### A target electron affinity among sheets that contain sulfur

For 10 sheets that contain sulfur, rev-vdW-DF2 calculations in Quantum ESPRESSO 7.5 determine the electron affinity one crystal at a time until one matches 4.7 eV within 0.1 eV. The following table lists the band gap for each candidate, taken from earlier calculations.

```
candidate          form  band gap (eV)
SnPS3          3 layers          1.526
Hf3TiS8    single layer          0.770
PtSnSe2S2      3 layers          0.875
MgSnP2S6       2 layers          1.742
ZrHfSe3S       3 layers          0.409
WS3        single layer          1.081
PtSn2S6        2 layers          1.397
GeSnSe2S2  single layer          0.174
PtSnS4     single layer          1.169
ZrHfS4     single layer          1.119
```

The search draws on a trend from earlier results: sheets that contain sulfur with a larger band gap mostly have a smaller electron affinity.

We start with ZrHfS4, whose electron affinity comes out as 5.4 eV. The result exceeds the target. We pick MgSnP2S6, with a larger band gap of 1.742 eV, and obtain 4.1 eV. From a straight line through the last two points, the target lies at a band gap near 1.454 eV. The nearest remaining crystal, PtSn2S6 at 1.397 eV, returns 5.1 eV. A straight line through the last two results puts the target at a band gap of about 1.535 eV. Among the remaining candidates, SnPS3 comes nearest (1.526 eV), and it gives 4.3 eV. The search ends without a match. The results so far and the rule that guides the search indicate that the wanted crystal should have a band gap between 1.397 eV and 1.526 eV, but no untried candidate falls in that range. The closest result is that of PtSn2S6, at 5.1 eV.